Finding the biaxial strain in the plane normal to [110] that gives Pt (fcc) a desired volume per atom

At which biaxial strain in the plane normal to [110] does the volume per atom of Pt (fcc) come to 15.18 Å³, within 0.02 Å³? We settle this by calculations with r2SCAN in the unnamed plane-wave code. Calculations are available only at the following settings: -2.26, -0.94, 0, +2.39 and +2.49 %.

The first run, at -0.94 %, gives 15.23 Å³. With the result too high, we can rely on a simple physical fact: stretching a crystal usually gives it more volume. The setting that this suggests next is -2.26 %, and it gives 15.19 Å³. The result lies within the tolerance of the target value, so no further runs are needed.